Question: at which share of Br replaced by Cl does the lattice parameter a of BiBr3 (single layer) reach 7.21 Å, within 0.01 Å? Answered by calculations with WC in SIESTA. Runs can be set up at 0, 16.7, 50, 83.3 and 100 %. Intermediate settings are not possible.

Initial setting 0 %. Result: 7.27 Å. The starting setting was the end of the available range, and its value was too high. The search can move in one direction only. Next: 50 %, giving 7.17 Å. The last two runs, joined by a straight line, put the target near 30 %. At 16.7 %, the nearest setting, the result is 7.21 Å. That meets the target 7.21 Å within tolerance. Search stopped after three runs.